The aim is to find the share of Pt replaced by Au giving TiPt8 (I4/mmm) a lattice parameter a of 8.332 Å, accurate to 0.002 Å. Each run is a PBEsol calculation in the unnamed code. The set of possible runs is fixed: 0, 4.17, 6.25 and 12.5 %.

The search begins with a run at 4.17 %, giving 8.315 Å.
That falls short of the target. To find out which way to go, we add a run at 6.25 %, and it gives 8.332 Å.
The result lies within the tolerance, which ends the search after two runs.